At which biaxial strain in the (10-10) plane does the density of Al3As2P (P3m1) come to 3.325 g/cm³, within 0.008 g/cm³? This question is answered here with GFN1-xTB calculations in tblite 0.8.0. Only the settings -2, -1, 0, +1 and +2 % were available for the runs.

Starting at 0 %, the calculation returns 3.367 g/cm³. It is known that stretching a crystal usually lowers its density. As the current value was too high, this pointed towards +2 %, and that run returned 3.286 g/cm³. A straight line through the last two runs reaches the target at about +1.0 %, so the next run was made at the nearest available setting, +1 %, which gives 3.326 g/cm³. That is within the tolerance, so this run concluded the search.